At what share of F replaced by Cl would the mean nearest-neighbour distance of LiF (rock salt) reach 2.2847 Å, within 0.0300 Å? Calculations with PET-OMAD-S in UPET were used to find out. Only a fixed set of settings was available for the simulations: 0, 25, 50, 75 and 100 %.

Starting at 75 %, the calculation returned 2.4420 Å.

That was too high, and a single run could not show which way to go, so a second run followed at 50 %. It gave 2.2924 Å. This result fell within the tolerance, so no further runs were needed. In all, the search took two runs.